The task: find the pressure that gives Zr2TiVSi4 (Pmmm) a density of 5.321 g/cm³, within 0.010 g/cm³. We calculate with PBE in GPAW 26.7.0. We restrict the search to the settings we can compute, which are 0, 2.5, 5 and 7.5 GPa.

We start at 0 GPa. The result is 5.122 g/cm³.
Our current result is too low. Because pressure raises the density, we choose 2.5 GPa next. That run gives 5.221 g/cm³.
The linear estimate from the last two runs is about 5.0 GPa. The nearest setting we can use is 5 GPa. The result is 5.315 g/cm³.
This is close enough. We end the search here.

Here are all the runs in order.

| pressure (GPa) | density (g/cm³) |
|---|---|
| 0 | 5.122 |
| 2.5 | 5.221 |
| 5 | 5.315 |